Searching crystals that contain magnesium for a target maximum zone-centre phonon frequency without LO shift

We search 9 crystals that contain magnesium for a maximum zone-centre phonon frequency without LO shift of 465 cm⁻¹, within 7 cm⁻¹, calculating one candidate at a time with PET-OMat-S+D3(BJ) in UPET 0.3.1. Earlier calculations already give the mean nearest-neighbour distance of each candidate, so we list them here.

```
candidate       structure  mean nearest-neighbour distance (Å)
LiMgP        half-Heusler                                2.555
Mg3TeSe2            I-4m2                                2.607
MgZn3Be2Se6          P31m                                2.329
Mg2PBr                R3m                                2.482
CaMg2BiAs            P3m1                                2.804
MgZn2SeS2            P3m1                                2.362
MgCdSn2P4             I-4                                2.522
MgZn3Sn2Se6          P31m                                2.540
K2MgMnF6             C2/m                                2.190
```

For crystals that contain magnesium, earlier results tell us something useful: when the mean nearest-neighbour distance is larger, the maximum zone-centre phonon frequency without LO shift is mostly lower. So we let the mean nearest-neighbour distance steer the search. Our first calculation, for MgZn2SeS2, gives a maximum zone-centre phonon frequency without LO shift of 361 cm⁻¹. That is too low, so we pick a crystal with a smaller mean nearest-neighbour distance: K2MgMnF6, at 2.190 Å, which gives 461 cm⁻¹. This crystal meets 465 cm⁻¹, and we need to look no further.